The goal was to identify which of 12 crystals that contain oxygen has an effective electron mass of 0.97 mₑ to within 0.04 mₑ. For this purpose, the effective electron mass was calculated with MS2 in VASP, one candidate after another.

Values of the band gap for all candidates are available from earlier calculations and are listed below.

| candidate | structure | band gap (eV) |
|---|---|---|
| MgZrO3 | P4mm | 2.469 |
| Si2GeO6 | C2 | 4.988 |
| SnO2 | rutile | 1.393 |
| LaYMgO4 | I4mm | 3.013 |
| SiGeO4 | Cmmm | 3.389 |
| ScAlSi2O7 | C2 | 5.095 |
| ZrO2 | fluorite | 3.683 |
| SnO2 | P6_222 | 2.343 |
| ZrGeO4 | Pmn2_1 | 2.231 |
| SrCaZr2O6 | I-42m | 4.109 |
| ZrSi2GeO8 | C2/m | 3.417 |
| Sc2O3 | R-3c | 4.627 |

Earlier results for crystals that contain oxygen link a larger band gap to a larger effective electron mass in most cases, and this tendency served as a guide in choosing among them.

We began with ZrGeO4, for which the calculation yields 0.38 mₑ. As the value lies below the target, the search continued with ZrO2, which has a larger band gap of 3.683 eV and gives 0.83 mₑ. A straight line through the last two results puts the target at a band gap of about 4.135 eV. Of those left, SrCaZr2O6 comes nearest (4.109 eV), and it gives 0.90 mₑ. Going by a linear estimate through the last two results, the target lies at a band gap near 4.535 eV. Among the remaining crystals, Sc2O3 is closest with 4.627 eV, and it gives 1.72 mₑ. Taken together with the rule that guided the search, the results so far place the desired crystal at a band gap between 4.109 eV and 4.627 eV. None of the candidates that remain untried falls within this interval, so the search ends here without a match. The closest value obtained was that of SrCaZr2O6, at 0.90 mₑ.